This workflow searches for the thickness of a film with (110) faces that brings the ionisation energy of InP (zinc blende) to 5.19 eV (tolerance 0.01 eV). Each run is a PBEsol calculation in VASP 6.6.1. Calculations can be carried out only at 4.2, 8.4, 12.5 and 16.7 Å, so any answer is restricted to these settings.

We start at 4.2 Å, which gives 5.38 eV. The first run used a setting at the end of the available range, and its result was too high. Only settings on one side therefore remain, and the next to try is 8.4 Å, which gives 5.23 eV.

This moves towards the target without reaching it. Continuing in the same direction, 12.5 Å gives 5.19 eV. As this falls within the tolerance, the search is complete after three runs.